There are 12 films that contain gallium to choose from, and the aim is an ionisation energy of 5.288 eV, within 0.050 eV. Each candidate's ionisation energy is computed separately at the PBEsol level in VASP 6.6.1. Earlier calculations give the band gap of each candidate, as listed in the table below.

| candidate | crystal structure | film | band gap (eV) |
|---|---|---|---|
| Ga2InAs3(110) | Cmc2_1 | 12.0 Å | 0.927 |
| GaAlP2(110) | I-42d | 7.7 Å | 1.208 |
| Sc2GaN3(010) | Immm | 8.9 Å | 0.853 |
| GaCuSeS(11-20) | P3m1 | 7.7 Å | 0.715 |
| GaIn2AsP2(010) | Imm2 | 12.3 Å | 0.897 |
| Ga2O3(0001) | R-3c | 6.7 Å | 3.112 |
| Al2GaP2N(010) | – | 12 Å, N at the surface | 0.758 |
| GaAgSe2(110) | I-42d | 4.2 Å | 2.222 |
| GaP(110) | zinc blende | 13.5 Å | 0.838 |
| Ga4SbAsP2(11-20) | R3m | 10.0 Å | 0.570 |
| Al2Ga3As5(100) | I-4m2 | 4.0 Å | 1.610 |
| GaInN2(11-20) | P3m1 | 6.7 Å | 0.902 |

In earlier results for films that contain gallium, the band gaps and ionisation energies have mostly risen together, a larger band gap usually meaning a higher ionisation energy. The selection follows this pattern.

The calculation for GaCuSeS(11-20), the first candidate, yields 5.164 eV.

The next candidate, GaP(110), has a larger band gap, namely 0.838 eV, since the last result was too low. Its value is 5.293 eV.

This is the crystal that was looked for, and no further candidates need be examined.